The task is to find the pressure at which LaMgScO4 (I4mm) has a mean nearest-neighbour distance of 1.9642 Å, to within 0.0010 Å. The mean nearest-neighbour distance is calculated with PBEsol in VASP. Runs are possible at 0, 2, 4 and 8 GPa and at no other setting.

The first run, at 2 GPa, gives 1.9707 Å. The value so far is too high. Since pressure usually brings the atoms closer together, the next setting to try is 4 GPa, which gives 1.9671 Å. The direction was right, the step too short. A run at 8 GPa, further in the same direction, gives 1.9601 Å. Since 4 GPa and 8 GPa are neighbouring settings whose results enclose the target of 1.9642 Å, and neither result falls within the tolerance, no available setting meets the target. We report 4 GPa, which comes closest with 1.9671 Å. A straight line between the two results puts the target at about 5.7 GPa.